Using SIESTA 5.4.2 with PBE+D3(BJ), we calculate the lattice parameter a of 10 crystals of space group R3 that contain oxygen one at a time, until one reaches 4.916 Å within 0.020 Å. The candidates and their known mean atomic masses are as follows.

```json
[
  {"candidate": "GaIn3O6", "mean atomic mass (u)": 51},
  {"candidate": "MgZnGe2O6", "mean atomic mass (u)": 33},
  {"candidate": "Al2GaInO6", "mean atomic mass (u)": 33},
  {"candidate": "Cd2SiGeO6", "mean atomic mass (u)": 42},
  {"candidate": "Mg2GeSnO6", "mean atomic mass (u)": 34},
  {"candidate": "ZnCdSiGeO6", "mean atomic mass (u)": 37},
  {"candidate": "Ga3InO6", "mean atomic mass (u)": 42},
  {"candidate": "AlIn3O6", "mean atomic mass (u)": 47},
  {"candidate": "Mg2SiGeO6", "mean atomic mass (u)": 25},
  {"candidate": "MgZnSiGeO6", "mean atomic mass (u)": 29}
]
```

The choice is guided by earlier results for crystals of space group R3 that contain oxygen: where the mean atomic mass is higher, the lattice parameter a is mostly larger as well.

First up is Cd2SiGeO6: 5.070 Å. The value lies above the target. Next is Mg2GeSnO6, whose mean atomic mass of 34 u is lower, and it gives 5.187 Å. The rule of thumb fails for Mg2GeSnO6, whose result moved away from the target. Mean atomic mass is not everything, so we keep going. With the result too high, we turn to Mg2SiGeO6, which has a lower mean atomic mass (25 u). Result: 4.908 Å. That matches the target of 4.916 Å, and the search among crystals stops here.